Among 11 crystals with the zinc-blende structure, which one has a bulk modulus of 167.02 GPa, within 5.00 GPa? Calculations with PET-OMat-S in UPET check one candidate at a time. Earlier calculations give the mean nearest-neighbour distance of each candidate. The table lists them.

| candidate | mean nearest-neighbour distance (Å) |
|---|---|
| InN | 2.187 |
| GeC | 1.993 |
| AlN | 1.906 |
| SnC | 2.201 |
| GePb | 2.793 |
| ZnO | 2.004 |
| GaSb | 2.691 |
| NaI | 3.103 |
| InP | 2.581 |
| GaN | 1.969 |
| CuBr | 2.469 |

Among crystals with the zinc-blende structure, earlier results link mean nearest-neighbour distance and bulk modulus. A larger mean nearest-neighbour distance mostly means a lower bulk modulus. We pick candidates on that basis.

The first candidate is CuBr. Its bulk modulus comes out as 44.93 GPa. Too low. Next is AlN, whose mean nearest-neighbour distance is smaller (1.906 Å). The result is 189.91 GPa. The last two results give a straight line. The target lies at a mean nearest-neighbour distance of about 1.995 Å. Of the candidates left, GeC is closest (1.993 Å). It gives 162.85 GPa. This crystal fits. The search stops here.